This entry follows a search through 9 crystals of four elements for a volume per atom of 16.6 Å³, within 0.5 Å³. Each candidate is calculated in turn with PBEsol, using VASP.

The candidates and their known values of mean atomic mass are listed below.

| candidate | mean atomic mass (u) |
|---|---|
| MgZrZnRu (F-43m) | 70.5 |
| Mg2CdCu3As4 (P-42m) | 65.1 |
| FeCu6GeS8 (F-43m) | 47.9 |
| Ba2CuTeSe6 (I4/m) | 94.0 |
| Sc2GaIn2N5 (R3m) | 45.9 |
| SrCdNF (R3m) | 58.3 |
| Ba3SrZr2O8 (Amm2) | 57.9 |
| CsKSnN2 (P-4m2) | 63.7 |
| Hg3TeSeS (P3m1) | 140.1 |

In earlier results for crystals of four elements, the ones with a higher mean atomic mass have mostly had a larger volume per atom too. We use this to pick the next candidate.

Starting with SrCdNF, we get 17.4 Å³. The result is above the target, so the next candidate should have a lower mean atomic mass. Ba3SrZr2O8, with 57.9 u, comes out at 16.3 Å³. So this is the crystal we were looking for.